# Locating a chosen formation energy among crystals of space group I4mm

Which of 9 crystals of space group I4mm has a formation energy of −2.3799 eV/atom, within 0.0500 eV/atom? To find out, the formation energy is calculated with r2SCAN in the unnamed code for one candidate at a time.

As a starting point, the mean nearest-neighbour distance of each candidate is taken from earlier calculations and shown in the table.

| candidate | mean nearest-neighbour distance (Å) |
|---|---|
| TiWGe | 2.72 |
| BaNb2Al2Pb3O12 | 2.09 |
| Cs2SiI5Br | 2.94 |
| TiTaNbN3 | 2.13 |
| NbAlPb2O6 | 2.10 |
| ZrHfTiN3 | 2.19 |
| K2SiI5Br | 2.89 |
| Ca4BiSbO | 2.71 |
| Rb2SiI5Br | 2.91 |

In the search that follows, one guide is the trend seen earlier for crystals of space group I4mm: where the mean nearest-neighbour distance is larger, the formation energy is mostly higher as well.

The first candidate is TiWGe, whose formation energy comes out at −0.2136 eV/atom. This is too high, so a crystal with a smaller mean nearest-neighbour distance comes next: BaNb2Al2Pb3O12, with 2.09 Å. It gives −2.5593 eV/atom. Fitting a straight line to the last two results gives about 2.14 Å as the mean nearest-neighbour distance for the target. With 2.13 Å, TiTaNbN3 is the nearest candidate left, and it comes out at −1.3640 eV/atom. Above the target as it is, this result calls for a crystal with a smaller mean nearest-neighbour distance. The choice falls on NbAlPb2O6, with 2.10 Å, which gives −2.3574 eV/atom. Since this falls within the tolerance, the search is complete and this crystal is the answer.